Problem: at which biaxial strain in the (100) plane does the in-plane stress of ZnCd2Se2S (Cm) reach 1.574 GPa, within 0.200 GPa? We answer this with calculations using PBEsol in Quantum ESPRESSO 7.5. The calculations are limited to the settings -2, -1, +1 and +2 %.

At -1 %, the calculation gives -0.680 GPa.

The value so far is too low. We know that more stretching needs more tensile stress. This tells us which side to search. The next setting is +2 %, and it gives 1.488 GPa.

The result agrees with the target 1.574 GPa within the tolerance. We stop after two runs.